### Control of the Poisson's ratio of YB2 (P6/mmm) by the share of Y replaced by Mg

Which share of Y replaced by Mg gives YB2 (P6/mmm) a Poisson's ratio of 0.177, within 0.001? Runs with PBEsol in VASP 6.6.1 settle the question. Calculations are available only at the following settings: 0, 33.3, 66.7 and 100 %.

The search begins at 33.3 %, with a result of 0.174. The value is too low. With only one run the direction is unknown, so a second run follows at 100 %, giving 0.185.

A straight line through the two latest runs gives about 51 %. Rounded to the nearest setting, 66.7 %, the run yields 0.177. The target of 0.177 is thus met within the tolerance, and the search stops here.